Screening crystals that contain yttrium by Young's modulus

The question is which of 13 crystals that contain yttrium has a Young's modulus of 97.51 GPa, within 7.00 GPa. I calculated the Young's modulus one candidate at a time with PBEsol in VASP 6.6.1. I collected the mean nearest-neighbour distance of the candidates from earlier calculations in this table:

```json
[
  {"candidate": "CsRbNaYCl6", "structure": "F-43m", "mean nearest-neighbour distance (Å)": 2.840},
  {"candidate": "YAlRh3", "structure": "cubic perovskite", "mean nearest-neighbour distance (Å)": 2.410},
  {"candidate": "YGaCu2O4", "structure": "P-3m1", "mean nearest-neighbour distance (Å)": 1.901},
  {"candidate": "YGaN2", "structure": "R3m", "mean nearest-neighbour distance (Å)": 2.027},
  {"candidate": "YAlO3", "structure": "R-3", "mean nearest-neighbour distance (Å)": 1.967},
  {"candidate": "LaYTe3", "structure": "P3m1", "mean nearest-neighbour distance (Å)": 3.117},
  {"candidate": "YIn3N4", "structure": "Pm-3m", "mean nearest-neighbour distance (Å)": 2.357},
  {"candidate": "YTaSe4", "structure": "P2/c", "mean nearest-neighbour distance (Å)": 2.566},
  {"candidate": "YAlGaInO6", "structure": "R3", "mean nearest-neighbour distance (Å)": 1.988},
  {"candidate": "Y2GaN3", "structure": "P3m1", "mean nearest-neighbour distance (Å)": 2.098},
  {"candidate": "YSb", "structure": "NiAs type", "mean nearest-neighbour distance (Å)": 3.094},
  {"candidate": "YInSi2O7", "structure": "C2", "mean nearest-neighbour distance (Å)": 1.737},
  {"candidate": "YH2Cl", "structure": "P6/mmm", "mean nearest-neighbour distance (Å)": 2.299}
]
```

Earlier results for crystals that contain yttrium suggest that the Young's modulus is mostly lower when the mean nearest-neighbour distance is larger. That guided my choice. For YGaN2, my first candidate, the Young's modulus is 65.30 GPa. To bring the value up, YGaCu2O4 is chosen for its smaller mean nearest-neighbour distance (1.901 Å). Result: 96.93 GPa. So this crystal is the answer, after two runs.